This section searches for the biaxial strain in the (0001) plane that brings the strain normal to the plane of Ir (hcp) to 0.5 %, to within 0.1 %, using MEAM calculations in LAMMPS 22 Jul 2025. Runs are possible at -2, -1, +1 and +2 %, and not at any setting in between.

Starting at +1 %, the calculation gives -0.5 %. It is known that a crystal that is stretched in a plane usually gets thinner across it. As the value obtained so far is too low, the search moves to -1 %, and the result there is 0.5 %. This is close enough to the target to fall within the tolerance, and the search finishes with two runs.